Among 12 crystals of four elements, we look for one whose band gap equals 0.97 eV within 0.20 eV. VASP 6.6.1 calculates the band gap at the HSE06 level for one candidate at a time. Before these runs, PBEsol relaxes each crystal structure. Each candidate's mean atomic mass is already known and appears below.

```json
[
  {"candidate": "W2TeS6O3", "structure": "Cmmm", "mean atomic mass (u)": 61.3},
  {"candidate": "Mg5ZnSeS5", "structure": "P2", "mean atomic mass (u)": 35.5},
  {"candidate": "RbAu3PI", "structure": "P3m1", "mean atomic mass (u)": 139.0},
  {"candidate": "Lu2ScAlO6", "structure": "P4/mmm", "mean atomic mass (u)": 51.8},
  {"candidate": "Al3InB2N6", "structure": "P1", "mean atomic mass (u)": 25.1},
  {"candidate": "Ba3Hf2TiO9", "structure": "P-3m1", "mean atomic mass (u)": 64.1},
  {"candidate": "ZrHf2SnO8", "structure": "I-42m", "mean atomic mass (u)": 57.9},
  {"candidate": "SrEuAsI", "structure": "R3m", "mean atomic mass (u)": 110.4},
  {"candidate": "CsTiTlCl6", "structure": "P3m1", "mean atomic mass (u)": 66.4},
  {"candidate": "Al2Ga2AsP3", "structure": "P3m1", "mean atomic mass (u)": 45.2},
  {"candidate": "TiRuBi2O6", "structure": "R3", "mean atomic mass (u)": 66.3},
  {"candidate": "AlIn2Sb2P", "structure": "I-4m2", "mean atomic mass (u)": 88.5}
]
```

For crystals of four elements, earlier results link a higher mean atomic mass to a smaller band gap in most cases, and the search follows this trend.

Starting with Ba3Hf2TiO9, we obtain 4.13 eV. Above target. Next comes SrEuAsI, with a higher mean atomic mass (110.4 u), and the result is 1.03 eV. This crystal meets the target of 0.97 eV, so the search ends after two runs.